This section searches 12 crystals that contain rhodium for one whose Fermi velocity is 6.207 ×10⁵ m/s, within 0.100 ×10⁵ m/s. Each candidate is calculated in turn with LDA in Elk. All structures used here had first been relaxed with PBEsol.

The following table lists the candidates and their mean atomic masses, which are already known.

| candidate | structure | mean atomic mass (u) |
|---|---|---|
| Al2Rh | P4/mmm | 52.3 |
| RhRu | R-3m | 102.0 |
| Li2InRh | F-43m | 57.9 |
| RhRu | WC type | 102.0 |
| MgAlRh2 | Heusler | 64.3 |
| YRh | CsCl type | 95.9 |
| Al2PtRh | P4/mmm | 88.0 |
| TaRh3 | Cu3Au type | 122.4 |
| AlRh | CsCl type | 64.9 |
| Al2RhRu | P4/mmm | 64.5 |
| Li2GaRh | F-43m | 46.6 |
| RhRu | CsCl type | 102.0 |

Since earlier results for crystals that contain rhodium show that those with a higher mean atomic mass mostly have a lower Fermi velocity, the mean atomic mass of each candidate offered a guide to where its Fermi velocity would lie.

1. MgAlRh2 is calculated first. Its Fermi velocity is 8.299 ×10⁵ m/s.
2. The result lies above the target. The next candidate therefore has a higher mean atomic mass: YRh, at 95.9 u, which gives 4.846 ×10⁵ m/s.
3. According to a straight line through the last two results, a mean atomic mass of about 83.4 u should meet the target. The closest of the remaining crystals is Al2PtRh, with 88.0 u, which gives 6.249 ×10⁵ m/s.

This crystal is the one that was looked for, and the search ends after three runs.